**Finding the biaxial strain in the (0001) plane that gives CoNi2Cu2 (R3m) a chosen strain normal to the plane**

This section looks for the biaxial strain in the (0001) plane at which CoNi2Cu2 (R3m) has a strain normal to the plane of -0.441 %. A deviation of 0.090 % is allowed. The calculations use r2SCAN in the unnamed code. Runs are possible only at the following settings: -1.5, -0.75, +0.75 and +1.5 %.

The first calculation is at -1.5 %. The result is 0.910 %.
So far the result is too high. Since a crystal that is stretched in a plane usually gets thinner across it, the next setting should be -0.75 %. The run with -0.75 % gives 0.452 %.
The last two runs define a straight line. This line reaches the target at roughly +0.71 %. The run at the nearest setting, +0.75 %, gives -0.453 %.
The result matches -0.441 % within the tolerance. So the search stops after three runs.